At which biaxial strain in the (001) plane does the in-plane stress of GeSnSe2 (Pmc2_1) come to −1.4 GPa, within 0.1 GPa? This is determined below with rev-vdW-DF2 in VASP. The settings considered here are restricted to -1.5, -0.75, +0.75 and +1.5 %.

An initial run is made at +0.75 % and results in 0.6 GPa.

It is known that more stretching needs more tensile stress. With the current value too high, the calculation was therefore repeated at −0.75 %, which yielded −0.7 GPa.

From a straight line through the two most recent results, the target is expected at about −1.56 %. The run is made at −1.5 %, the nearest available setting, and gives −1.4 GPa.

This lies within the tolerance, and the search was concluded after three runs.

All runs described above are listed in the table below in the order in which they were performed.

```
strain (%)  in-plane stress (GPa)
0.75                          0.6
−0.75                        −0.7
−1.5                         −1.4
```